At what shear strain between [1-100] and [0001] does the maximum zone-centre phonon frequency without LO shift of Ge (P6_3/mmc) come to 336 cm⁻¹, within a tolerance of 1 cm⁻¹? This is settled by calculations at the Tersoff level in LAMMPS. Calculations are, however, available only at 0, +1.5, +3 and +4.5 %, so the answer must be drawn from these settings alone.

The first run, at 0 %, gives 330 cm⁻¹. +3 % is taken next, because the first run, made at the outermost setting, returned a value that was too low and so left only one direction open. The value at +3 % is 336 cm⁻¹. The result lies within the tolerance, so no further runs are needed.